**Matching a set substitution energy among point defects in crystals that contain germanium**

Target: a substitution energy of −0.524 eV, within 0.090 eV, among 14 point defects in crystals that contain germanium. Candidates are run one by one with r2SCAN in VASP. Known change in volume per atom of the candidates, from earlier calculations, is listed below.

```
candidate  crystal structure                      defect  change in volume (%)
CaHgGeSb2              P-6m2  Sc-doped, cell of 30 atoms                 −1.95
SiGe3Sn2                P3m1  In-doped, cell of 24 atoms                 −0.21
Si3Ge5                  Pmm2  As-doped, cell of 32 atoms                  0.19
CdGeP2                 I-42d  Te-doped, cell of 32 atoms                  2.83
Ge2SnTe3                  Cm  Bi-doped, cell of 24 atoms                 −0.59
Si7Ge                   P3m1  Bi-doped, cell of 32 atoms                  2.00
Si2GeC                  Pmm2  Li-doped, cell of 32 atoms                 −3.86
Si2GeN4                  R3m   C-doped, cell of 28 atoms                  1.14
Si7Ge9                  P3m1  Sb-doped, cell of 48 atoms                  1.17
Ta6SiGe                 Pm-3  As-doped, cell of 32 atoms                  0.26
Ge                   diamond  As-doped, cell of 32 atoms                  0.98
Hf2Ge                 I4/mcm  Sb-doped, cell of 24 atoms                  1.79
Ge3As4                 I-43d  Al-doped, cell of 28 atoms                 −0.08
YAl2Ge2                P-3m1  Sb-doped, cell of 30 atoms                  2.29
```

Guide for point defects in crystals that contain germanium, from earlier results: a larger change in volume per atom mostly comes with a higher substitution energy.

As-doped Ta6SiGe is run first and yields 0.262 eV. The result exceeds the target, so the search moves to a smaller change in volume per atom: Bi-doped Ge2SnTe3 (−0.59 %) yields 0.816 eV. For Bi-doped Ge2SnTe3, the result moved away from the target. Change in volume per atom does not tell the whole story, so the search continues. Since the result is too high, I moved to Sc-doped CaHgGeSb2, whose change in volume per atom is smaller at −1.95 %, and this gives 0.117 eV. The last two results, on a straight line, call for a change in volume per atom near −3.20 %. Li-doped Si2GeC comes closest with −3.86 % and gives −0.461 eV. With this result the search is complete: this crystal meets −0.524 eV.